I am searching for the thickness of a film with (0001) faces that brings the band gap of AlGaO3 (R-3) to 3.481 eV, within 0.010 eV. Each run is a PBE+D4 calculation in CP2K. I used structures relaxed beforehand with PBE. Runs are possible at 4.5, 8.9, 13.4 and 17.9 Å and at no other setting.

The first run, at 13.4 Å, gives 3.513 eV. That is too high, and one run does not tell me which way to go, so I made a second run at 4.5 Å. It gives 2.743 eV. The target lies between the results at 4.5 Å and 13.4 Å, so I tried 8.9 Å, which lies between them. It gives 3.482 eV. Close enough to 3.481 eV. Search done.